# Finding the biaxial strain in the (11-20) plane at which MgAl2C2 (P-3m1) reaches a given mean nearest-neighbour distance

At which biaxial strain in the (11-20) plane does the mean nearest-neighbour distance of MgAl2C2 (P-3m1) reach 2.1052 Å, within 0.0020 Å? Calculations with PBEsol in VASP answer this. The possible settings are -1.6, -0.8, 0, +0.8 and +1.6 %, and no others.

First result: 2.1100 Å, at +1.6 %. Because stretching a crystal usually moves its atoms apart, a result that is too high points to 0 %. That run gives 2.1016 Å. A straight line through the last two runs reaches the target near +0.69 %. The nearest available setting, +0.8 %, gives 2.1057 Å. That matches 2.1052 Å within tolerance, so the search stops here, after three runs.